Calculations with HISS in the unnamed code search 9 films that contain oxygen for an ionisation energy of 9.29 eV, within 0.10 eV, one candidate at a time. Before these calculations, the crystal structures had been relaxed with HSE06. Earlier calculations supply the band gap for all candidates, and the table below lists them.

| candidate | crystal structure | film | band gap (eV) |
|---|---|---|---|
| CaMoO4(101) | I4_1/a | 4.7 Å | 6.8 |
| BeO(101) | P4_2/mnm | 11.6 Å | 8.0 |
| Mg2V2O7(110) | C2/m | 15.1 Å | 5.1 |
| NiMoO4(110) | Cmcm | 9.4 Å | 3.9 |
| Ga2O3(100) | Pbcn | 11.0 Å | 5.1 |
| Sr2TiO4(100) | I4/mmm | 9.7 Å | 4.0 |
| MgNiO3(0001) | R-3 | 13.5 Å | 3.4 |
| SrTa2O6(11-20) | P-31m | 7.9 Å | 6.7 |
| Ti3Pb2O8(110) | C2/m | 10.6 Å | 4.4 |

For films that contain oxygen, earlier results link a larger band gap to a higher ionisation energy in most cases, and the search relies on this link. A calculation for NiMoO4(110), the first candidate, yields 6.87 eV. The result falls short of the target. We turn to a crystal with a larger band gap, SrTa2O6(11-20) with 6.7 eV, and obtain 9.26 eV. This meets the target of 9.29 eV, so this crystal is the one sought.